This search asks which of 10 films with (010) faces has a minimum direct gap of 1.501 eV to within 0.090 eV. Candidates are calculated one by one with PBE, using VASP 6.6.1.

From earlier calculations, the candidates have the following mean nearest-neighbour distances.

| candidate | crystal structure | film | mean nearest-neighbour distance (Å) |
|---|---|---|---|
| Al3GaAs3P(010) | Cm | 4.0 Å | 2.371 |
| Zn2Cd3TeSe4(010) | Cm | 8.6 Å | 2.544 |
| AlGa3As2P2(010) | Cm | 6.0 Å | 2.392 |
| SbAsTe2S(010) | C2/m | 8.1 Å | 2.510 |
| Pb3TeSe2(010) | C2/m | 20.2 Å | 3.030 |
| MgZn2O3(010) | Imm2 | 14.7 Å | 1.962 |
| GeSnO4(010) | Pmn2_1 | 9.3 Å | 1.941 |
| La2LuYO6(010) | Cm | 3.8 Å | 2.174 |
| HfTiO4(010) | P2_1/m | 5.5 Å | 1.869 |
| Ga3InAs4(010) | Cm | 10.4 Å | 2.495 |

For films with (010) faces, earlier results suggest that as the mean nearest-neighbour distance rises, the minimum direct gap tends to fall. That helps in choosing which candidate to try.

The search begins with Al3GaAs3P(010). Its calculated minimum direct gap is 2.044 eV.

Too high, so we pick a larger mean nearest-neighbour distance. For Zn2Cd3TeSe4(010), with 2.544 Å, we get 1.468 eV.

This is the crystal we were after, which ends the search after two runs.